**Finding the biaxial strain in the (001) plane at which KNiF3 (cubic perovskite) reaches a target volume per atom**

Problem: for KNiF3 (cubic perovskite), which biaxial strain in the (001) plane brings the volume per atom to 13.354 Å³ within 0.020 Å³? Each trial is a CHGNet 0.3.0+D3(BJ) calculation in the chgnet package. Only the settings -0.8, 0, +0.8 and +1.6 % can be used for runs.

A first run at −0.8 % yields 12.960 Å³. So far the result is too low, and stretching a crystal usually gives it more volume. This points to +0.8 %, which gives 13.199 Å³. Drawing a straight line through the last two points puts the target near +1.84 %. We run the nearest setting, +1.6 %, and get 13.355 Å³. This lies within the tolerance, so the search ends after three runs.